This page tracks a search through 9 crystals of space group R3m for a density of 4.87 g/cm³ within 0.20 g/cm³, with each candidate calculated separately in VASP 6.6.1 at the PBE level. For guidance, the table below gives the known mean atomic mass of each candidate.

| candidate | mean atomic mass (u) |
|---|---|
| HgPb4Te4Se | 161.9 |
| Ga5Bi2Sb3 | 113.2 |
| Al5In2As5P2 | 57.2 |
| Na2ZrAlBO6 | 24.6 |
| Si6PbC | 48.5 |
| TiVMoC2 | 43.8 |
| Zn3Cd2SeS4 | 62.8 |
| Ti2AlPt2P | 90.6 |
| AlCoCu2 | 53.3 |

To pick candidates, we rely on what earlier results for crystals of space group R3m show: those with a higher mean atomic mass mostly also have a higher density.

The first candidate is Al5In2As5P2, and its density comes out as 3.91 g/cm³. Below target. The next choice is Zn3Cd2SeS4, with a higher mean atomic mass of 62.8 u. Its result is 4.50 g/cm³. Below target. A candidate with a higher mean atomic mass is taken: Ti2AlPt2P, mean atomic mass = 90.6 u, giving 8.64 g/cm³. The search ends here without a match. Going by the results so far and the rule that guided the search, the crystal we are after should have a mean atomic mass between 62.8 u and 90.6 u, but none of the candidates we have not yet tried falls in that range. The closest result came from Zn3Cd2SeS4, at 4.50 g/cm³.